### Search among crystals that contain fluorine for a crystal with a set band gap

It is to be found which of 11 crystals that contain fluorine reaches a band gap of 11.171 eV to within 0.300 eV. For this, G0W0@LDA calculations in ABINIT 10.8.3 are run on one candidate at a time. Relaxation of the crystal structures was carried out earlier with PBEsol. Each candidate is listed below with its mean atomic mass, which was known beforehand.

| candidate | mean atomic mass (u) |
|---|---|
| CsHgF3 (cubic perovskite) | 78 |
| K3TeF (Pm-3m) | 53 |
| LiF (rock salt) | 13 |
| KF (rock salt) | 29 |
| NaF (rock salt) | 21 |
| HfNF (half-Heusler) | 70 |
| CaF2 (fluorite) | 26 |
| ScTlF4 (P4/mmm) | 54 |
| CsF (rock salt) | 76 |
| RbZnF3 (cubic perovskite) | 42 |
| ZrNF (half-Heusler) | 41 |

For crystals that contain fluorine, it is known from earlier results that a higher mean atomic mass mostly goes with a smaller band gap. Candidates are chosen with this in mind.

1. A first calculation was made for K3TeF, giving 3.990 eV.
2. To bring the result up, a candidate with a lower mean atomic mass is needed. The next calculation is for LiF, with a mean atomic mass of 13 u, and gives 13.991 eV.
3. A straight line through the last two results puts the target at a mean atomic mass of about 24 u. Of the remaining candidates, CaF2 comes nearest (26 u), and it gave 11.030 eV.

Since this crystal meets the target, it is taken as the result of the search, which required three runs.